Finding the biaxial strain in the (001) plane that gives TiSn3S8 (Pm) a target volume per atom

Using PBE+D3(BJ) in VASP, the biaxial strain in the (001) plane was adjusted from run to run to bring the volume per atom of TiSn3S8 (Pm) to 22.05 Å³, within 0.03 Å³. The available settings are limited to -0.8, 0, +0.8 and +1.6 %.

The first run, at 0 %, gives 21.66 Å³. The value so far is too low. Since stretching a crystal usually gives it more volume, the next run used +1.6 %, which gave 22.04 Å³. As this is close enough to the target of 22.05 Å³, no further runs were needed.